### MgZn3Cd2O6 (C222): setting the volume per atom by means of the biaxial strain in the (010) plane

Which biaxial strain in the (010) plane brings the volume per atom of MgZn3Cd2O6 (C222) to 13.75 Å³, within 0.01 Å³, was established by successive PBE calculations with VASP 6.6.1. Calculations are available only at -1, -0.5, 0, +0.5 and +1 %, so the search is confined to these settings.

The search begins at -1 %, where the value is 13.69 Å³. Because stretching a crystal usually gives it more volume, a result that is too low points to the side of the range where -0.5 % lies, and the run at that setting gave 13.72 Å³.

The straight line connecting the two latest results crosses the target at about 0.00 %, and the nearest available choice, 0 %, gives 13.76 Å³. The target is thus reached at 0 %, where the calculation gives 13.76 Å³.